Searching among crystals that contain sulfur for a chosen minimum direct gap

Among 12 crystals that contain sulfur, the task is to identify a crystal whose minimum direct gap equals 3.8 eV within 0.1 eV. Each candidate in turn is calculated with MGGAC in VASP 6.6.1. The crystal structures were not relaxed with the method used for the properties but, in a preceding step, with HSE06.

The known values of the mean atomic mass for the candidates are collected in the following table.

```
candidate     structure  mean atomic mass (u)
MgAg2GeSe2S2       Fmm2                    67
ScInS2         P6_3/mmc                    56
Mg5HgSe2S4         P3m1                    51
Ge2Bi2S5             Cm                    80
Ga2S3                Cc                    47
MgGe2SeS2        I4/mmm                    52
CdAg2SiSe2S2         C2                    72
ZnGeS3              R-3                    47
MgPb2SeS2        I4/mmm                    97
GeS2              I-42d                    46
GaCuS2            I-42d                    49
MgSn2SeS2        I4/mmm                    67
```

Earlier results suggest a useful rule for crystals that contain sulfur: where the mean atomic mass is higher, the minimum direct gap is mostly smaller. The search followed this rule in choosing candidates.

The first candidate is MgPb2SeS2, and its minimum direct gap comes out as 1.7 eV. Since the result lies below the target, the next candidate should have a lower mean atomic mass. This is ScInS2, with 56 u, and its calculation gives 1.8 eV. The value falls short of the target, and the search therefore moves to a lower mean atomic mass. For GeS2, with a mean atomic mass of 46 u, the result is 3.7 eV. This value meets the target within the tolerance, so this crystal is the one being looked for.